## Volume per atom across crystals that contain oxygen: a search for a target value

The target is a volume per atom of 9.99 Å³, with a tolerance of 0.50 Å³. We compute candidates from 15 crystals that contain oxygen one after the other, using MACE-MPA-0+D3(BJ) in MACE.

The candidates and their known mean atomic mass are:

```
candidate,mean atomic mass (u)
ZrSiO4 (P4/nbm),30.55
Na2NbAsO6 (R32),30.98
Mg2SiH2O5 (Imm2),15.87
GeO2 (P6_3/mmc),34.88
Si2GeO6 (C222),24.98
Ba3HfTi2O9 (Cmmm),55.35
ZrSnPb2O6 (P4mm),72.03
Y2SiGeO7 (Cm),35.50
Bi4Te3O3 (R3m),126.67
SnSiO4 (I4_1/amd),35.13
Cu7AgO4 (P2/m),51.39
Si3GeO8 (Cmmm),23.74
Ba2GdSbO6 (Fm-3m),64.97
Mg4ZnO5 (C2/m),24.26
Y3TaO7 (Cmmm),50.88
```

Earlier results for crystals that contain oxygen show that those with a higher mean atomic mass mostly have a larger volume per atom. This guides the choice of the next candidate.

1. The search opens with Ba2GdSbO6. Its volume per atom is 15.44 Å³.
2. Too high. Next comes ZrSiO4, with a lower mean atomic mass of 30.55 u. We obtain 9.98 Å³.

That is within the tolerance, so the search has found its crystal.